# Selection from crystals that contain sulfur by band gap

Using GPAW with HSE06@PBE, the band gap was computed candidate by candidate to find which of 12 crystals that contain sulfur comes to 3.2 eV within 0.1 eV. Before these calculations, the structures had been relaxed with r2SCAN+D3(BJ).

Below, the candidates are listed together with their mean atomic mass, which is known beforehand.

<table>
<tr><th>candidate</th><th>mean atomic mass (u)</th></tr>
<tr><td>HfSnS4 (P3m1)</td><td>70.91</td></tr>
<tr><td>GaIn5Se4S2 (Cm)</td><td>85.32</td></tr>
<tr><td>Hf3Se5S (R3)</td><td>106.93</td></tr>
<tr><td>WMoS6 (P4cc)</td><td>59.02</td></tr>
<tr><td>ZrSnSeS3 (P3m1)</td><td>64.18</td></tr>
<tr><td>SiSeS (Ima2)</td><td>46.37</td></tr>
<tr><td>AsS (P2_1/c)</td><td>53.49</td></tr>
<tr><td>W2MoSe2S4 (Cm)</td><td>83.31</td></tr>
<tr><td>Mo2SeS3 (Cm)</td><td>61.18</td></tr>
<tr><td>In6Se5S (Cm)</td><td>92.99</td></tr>
<tr><td>W2SnSe2S4 (Cm)</td><td>85.84</td></tr>
<tr><td>Zr2Hf3Se7S3 (P3m1)</td><td>91.13</td></tr>
</table>

Earlier results for crystals that contain sulfur show that those with a higher mean atomic mass mostly have a smaller band gap. This trend guided the choice of candidates.

1. The first candidate is ZrSnSeS3, with a calculated band gap of 1.3 eV.
2. Since the value falls short, a candidate with a lower mean atomic mass comes next. That is SiSeS (46.37 u), which gives 3.2 eV.

Because this result lies within the tolerance, this crystal is the one sought, identified after two runs.